We search among 11 lead-doped crystals for one whose change in volume per atom equals 0.43 % to within 0.10 %. Each candidate is calculated in turn, using PET-OMAD-S in UPET. Each candidate's distance to the site's neighbours is available from earlier calculations, and the table that follows sets these values side by side.

| candidate | crystal structure | defect | mean distance to neighbours (Å) |
|---|---|---|---|
| Ta2GaC | P6_3/mmc | Pb-doped, cell of 32 atoms | 3.004 |
| HfTiN2 | P4/mmm | Pb-doped, cell of 32 atoms | 2.402 |
| Cd6SnSb | P4/mmm | Pb-doped, cell of 32 atoms | 3.173 |
| ScTaC2 | R-3m | Pb-doped, cell of 28 atoms | 2.372 |
| Ag2SiTe3 | Cmc2_1 | Pb-doped, cell of 36 atoms | 3.147 |
| AlGaIn2Sb4 | P3m1 | Pb-doped, −2.4% biaxial strain in the (0001) plane, cell of 32 atoms | 2.877 |
| LiAg2AsO4 | I-42m | Pb-doped, cell of 32 atoms | 2.505 |
| LiScSn | half-Heusler | Pb-doped, cell of 24 atoms | 2.955 |
| AlPt | P2_13 | Pb-doped, cell of 32 atoms | 2.753 |
| Mg3Sc | Cu3Au type | Pb-doped, cell of 32 atoms | 3.170 |
| LuInAu2 | Heusler | Pb-doped, cell of 32 atoms | 3.046 |

For lead-doped crystals, earlier results suggest that the distance to the site's neighbours and the change in volume per atom tend to move in opposite directions: a larger distance to the site's neighbours mostly comes with a smaller change in volume per atom. This guides the choice of candidates.

Taking Pb-doped HfTiN2 first, we obtain 4.01 %.

Being above the target, the result points toward a larger distance to the site's neighbours, so we calculate Pb-doped LuInAu2 (3.046 Å) and find 0.81 %.

If the last two results are joined by a straight line, the target falls at a distance to the site's neighbours of about 3.122 Å. The nearest candidate still available is Pb-doped Ag2SiTe3, at 3.147 Å, with a result of 0.48 %.

With that, the search is over, since this crystal matches the target within the tolerance after three runs.